We want the mean nearest-neighbour distance of PbSe2 (I4/mcm) at 2.4648 Å, within 0.0100 Å. Calculations with LDA in SIESTA tell us which share of Se replaced by S achieves this. We treat the settings as a discrete list: 0, 25, 50, 75 and 100 %. A run at any value outside this list is not possible.

We begin at 0 %, which gives 2.6813 Å. Our first choice is the setting at one end of the range, and the result is too high. Only one side is left to search. We continue with 50 %, which gives 2.5332 Å. A linear estimate from the last two runs points to about 73 %. We run at 75 %, the closest setting we have, and get 2.4669 Å. With this value inside the tolerance, the search is complete after three runs.

Here are all the runs from this section, in the order we carried them out.

```
share replaced (%)	mean nearest-neighbour distance (Å)
0	2.6813
50	2.5332
75	2.4669
```